This brief looks for the share of S replaced by Te at which TaS2 (single layer) has a density of states near the Fermi level of 0.478 states/eV per atom, to within 0.007 states/eV per atom. The calculations use LDA and are run with VASP 6.6.1. Structural relaxation was done beforehand, with PBEsol. For reference, the available settings are 0, 33.3, 66.7 and 83.3 %, and no others.

The first run, at 0 %, gives 0.431 states/eV per atom. Since the first run already used the outermost setting and fell short, only one side of the range is left to try. With 66.7 %, the value comes out at 0.525 states/eV per atom. A straight line through the last two runs reaches the target at about 33 %. The nearest available setting is 33.3 %, which gives 0.477 states/eV per atom. The value is now close enough to 0.478 states/eV per atom, and the search ends after three runs.